## B2PN (P-6m2): solving for the pressure at a wanted density

Question: at what pressure does the density of B2PN (P-6m2) reach 2.338 g/cm³, within 0.010 g/cm³? I answered this with r2SCAN+rVV10 calculations in VASP. Only 0, 1.5, 3, 4.5 and 6 GPa can be run, and nothing in between.

The initial calculation at 0 GPa gives 2.099 g/cm³. The value so far is too low. Since pressure raises the density, the next setting to try is 1.5 GPa, which gives 2.200 g/cm³. From a linear estimate the target lies at about 3.5 GPa, so next is 3 GPa, the closest available. It gives 2.276 g/cm³. A straight line through the last two runs hits the target at about 4.2 GPa. The nearest available setting is 4.5 GPa, which gives 2.340 g/cm³. That is close enough to 2.338 g/cm³ to be within the tolerance, so no further runs are needed.

Each run mentioned above is listed below, in the order it was performed.

```
pressure (GPa)  density (g/cm³)
0                         2.099
1.5                       2.200
3                         2.276
4.5                       2.340
```